**Biaxial strain in the (001) plane required for a target volume per atom in Ba3ZrTi2O9 (P4/mmm)**

For Ba3ZrTi2O9 (P4/mmm), runs with PBEsol in VASP 6.6.1 were used to locate the biaxial strain in the (001) plane that gives a volume per atom of 13.036 Å³ ± 0.030 Å³. Results exist for the settings -3.6, -2.4, -1.2 and 0 % only. Intermediate settings were not computed.

The first run, at 0 %, gives 13.271 Å³. As stretching a crystal usually gives it more volume, and the value obtained so far was too high, the search continued with −1.2 %. The result was 13.052 Å³. With this result the target of 13.036 Å³ is met within the tolerance, and the search ends.